### Searching over pressure for a target lattice parameter c in CaTi2PbO6 (P4/mmm)

For CaTi2PbO6 (P4/mmm), we look for the pressure that gives a lattice parameter c of 7.802 Å (within 0.004 Å). Calculations with SevenNet-0 in SevenNet will tell us. The answer must come from the settings we can actually run. Those are 0, 1.5, 3 and 4.5 GPa, and only those.

First try: 1.5 GPa. This gives 7.850 Å. Physics tells us that pressure usually shortens the lattice parameters. The value is too high, so we step to 4.5 GPa. The result is 7.805 Å. That is within the tolerance, so the search ends.